The goal is the biaxial strain in the (001) plane that brings the strain normal to the plane of Co3NiSi8 (Cmmm) to 1.278 %, within 0.100 %. We calculate with PBEsol in VASP 6.6.1. Runs exist only at the following settings: -1.6, -0.8, +0.8 and +1.6 %.

At +1.6 %, the first calculation yields −1.353 %. The current value is too low, and a crystal that is stretched in a plane usually gets thinner across it. The search therefore continues with +0.8 %, where it finds −0.646 %. From a linear estimate through the last two points, the target lies near −1.38 %. We take −1.6 %, the nearest setting, and get 1.248 %. This value falls within the tolerance of the target, so the search ends here after three runs.